### Picking a crystal by its density of states near the Fermi level from crystals that contain nickel

To find which of 8 crystals that contain nickel has a density of states near the Fermi level of 1.16 states/eV per atom, within 0.03 states/eV per atom, we run PW91 calculations in SIESTA on one candidate at a time. All structures had first been relaxed with a separate method, PBE.

This table lists the known mean atomic mass of each candidate.

| candidate | structure | mean atomic mass (u) |
|---|---|---|
| La2NiS4 | I4/mmm | 66.4 |
| MnGaNiSn | F-43m | 75.5 |
| Zr2Ni | I4/mcm | 80.4 |
| Ni2SiGe | P2_1/m | 54.5 |
| Al5Co4Ni | P4/m | 42.9 |
| NiAg2Ru | R3m | 93.9 |
| Ni3Pt | Cu3Au type | 92.8 |
| MnAlNiSn | F-43m | 64.8 |

We can use a trend from earlier results: in crystals that contain nickel, a higher mean atomic mass usually comes with a higher density of states near the Fermi level.

The first candidate is Ni2SiGe, with a density of states near the Fermi level of 0.29 states/eV per atom. Too low. We pick a crystal with a higher mean atomic mass, Ni3Pt (92.8 u), and get 1.56 states/eV per atom. Draw a straight line through the last two results: it reaches the target at a mean atomic mass of about 80.7 u. Among those left, Zr2Ni with 80.4 u is nearest. Its result is 1.10 states/eV per atom. Here the search finds nothing. Going by the results and by the rule that guided the search, the mean atomic mass of the wanted crystal should lie between 80.4 u and 92.8 u. No untried candidate has a mean atomic mass in that range. Of all results, the one for Zr2Ni came closest, at 1.10 states/eV per atom.